## Choosing the share of Ni replaced by Ru that gives NiSi2 (fluorite) a target volume per atom

In this exercise we ask at which share of Ni replaced by Ru the volume per atom of NiSi2 (fluorite) reaches 14.3 Å³, within 0.1 Å³. We answer it with PET-OMat-S calculations in UPET. For this exercise, a calculation can be done at 0, 25, 50, 75 and 100 %, but not in between or beyond these values.

Run one is at 100 % and yields 15.3 Å³. We began at one end of the range and got a value above the target. The search can only continue in one direction now. Trying 50 % gives 14.3 Å³. This meets the target of 14.3 Å³ within the tolerance, which took two runs in all.